Calculations with PBE+D3(BJ) in VASP serve to establish the biaxial strain in the (11-20) plane at which MoS2 (P6_3/mmc) attains a volume per atom of 16.97 Å³, within 0.05 Å³. The available runs are restricted to the settings -1, 0, +1 and +2 %.

Starting at 0 %, the calculation returns 17.27 Å³. The last value was too high. Because stretching a crystal usually gives it more volume, the search continued at −1 %, where the value is 16.97 Å³. The value is within the tolerance of the target, so the search stops here, after two runs in total.